In this example we ask at which share of Cl replaced by Br the linear thermal expansion coefficient at 300 K of KCl (rock salt) reaches 41.2 ×10⁻⁶/K, within 0.1 ×10⁻⁶/K. We answer the question with calculations using PET-OMAD-S in UPET 0.3.1. In the present case, a calculation can be run at 0, 25, 50, 75 and 100 % only.

A first calculation is made at 0 %. The result is 40.1 ×10⁻⁶/K. With the first run at an end of the range and its result too low, the remaining candidates lie on one side. 25 % is run next and gives 41.2 ×10⁻⁶/K. With this result the target is met within the tolerance. In total the search required two runs.